Using SevenNet at the SevenNet-0 level, we search for the pressure that brings the mean nearest-neighbour distance of FeCoNi2 (F-43m) to 2.3922 Å within 0.0020 Å. The accessible settings are limited to 0, 3, 6 and 9 GPa.

A first calculation at 0 GPa returns 2.4251 Å. Because pressure usually brings the atoms closer together, a result that is too high points to 3 GPa as the next setting. This run gives 2.4072 Å. Linear estimation from the last two points suggests about 5.5 GPa, so 6 GPa is run next, yielding 2.3910 Å. Agreement with the target of 2.3922 Å is within the tolerance, which concludes the search after three runs.